To find which of 9 crystals of space group R3m has a minimum optical phonon frequency of 42.57 cm⁻¹ within 2.00 cm⁻¹, candidates are calculated singly with PET-OMat-S in UPET 0.3.1. Earlier calculations provide the bulk modulus of all candidates. They are listed here.

| candidate | bulk modulus (GPa) |
|---|---|
| Y3AlInN5 | 162 |
| Fe3SiSn | 115 |
| Sc4GaN5 | 139 |
| Ta3V8W | 199 |
| MgCd4SeS4 | 51 |
| ZrHfAl4C5 | 184 |
| CrCd2Pt2Ru | 50 |
| Cd7Te5Se2 | 37 |
| Y3Sc3AlN7 | 174 |

Earlier data on crystals of space group R3m show that the minimum optical phonon frequency is mostly higher where the bulk modulus is higher. This holds for crystals of space group R3m and directs the search.

The search starts with Y3AlInN5, which gives 69.63 cm⁻¹.

With the value too high, the next candidate is Fe3SiSn, with a lower bulk modulus (115 GPa). It yields 89.30 cm⁻¹.

The result for Fe3SiSn moved away from the target, against the rule of thumb. So the bulk modulus is not all that counts, and the search goes on. Since the value is above the target, CrCd2Pt2Ru is chosen for its lower bulk modulus of 50 GPa. Its result is 41.79 cm⁻¹.

This crystal meets the target of 42.57 cm⁻¹, so the search stops here.